Matching a wanted Fermi velocity in CoNiPtW (Pmmm) by changing the biaxial strain in the (001) plane

You want to know what biaxial strain in the (001) plane brings the Fermi velocity of CoNiPtW (Pmmm) to 2.221 ×10⁵ m/s, give or take 0.004 ×10⁵ m/s. I find out with PBE in CP2K. Before these calculations, PBEsol serves to relax the crystal structures. Keep in mind that the setup allows -0.8, 0, +0.8 and +1.6 % and nothing else.

At 0 %, the first run comes out at 2.250 ×10⁵ m/s. The value is too high. With only one run I cannot tell the direction, so I try +1.6 % next and get 2.194 ×10⁵ m/s. From the last two runs, a linear estimate gives about +0.83 %. The nearest available setting is +0.8 %, and there I get 2.220 ×10⁵ m/s. That is within the tolerance, and the search stops here.

You can find every run from above in this table, kept in the order in which I made them.

```
strain (%)  mean Fermi velocity (×10⁵ m/s)
0                                    2.250
1.6                                  2.194
0.8                                  2.220
```